Searching crystals that contain germanium for a wanted band gap

Among 12 crystals that contain germanium, the aim is one with a band gap of 1.3 eV, within 0.1 eV. Candidates are calculated one after another with PBE0 in PySCF 2.15.1. The crystal structures had been relaxed with PBEsol before these calculations. The candidates and their known mean atomic masses are as follows.

\begin{tabular}{lrr}
\hline
candidate & structure & mean atomic mass (u) \\
\hline
GePb2Se3 & P-3m1 & 120.7 \\
Si2Ge & P3m1 & 42.9 \\
Ge3SnTe4 & Cmmm & 105.9 \\
Si3Ge & P-4m2 & 39.2 \\
Ge5Sn3 & P3m1 & 89.9 \\
SiGe & Imm2 & 50.4 \\
Si5Ge & P3m1 & 35.5 \\
SiGe7 & P3m1 & 67.1 \\
GeSeS & I2\_12\_12\_1 & 61.2 \\
SiGe & P6\_3mc & 50.4 \\
SiGe & R3m & 50.4 \\
GeSnTe2 & Cm & 111.6 \\
\hline
\end{tabular}

Earlier results for crystals that contain germanium show that those with a higher mean atomic mass mostly have a smaller band gap. I used this to choose the candidates. I started with Si2Ge. Its band gap comes out as 2.0 eV. Above the target. SiGe7 has a higher mean atomic mass, 67.1 u, and gives 1.2 eV. The result for SiGe7, 1.2 eV, meets the target of 1.3 eV. That took two runs.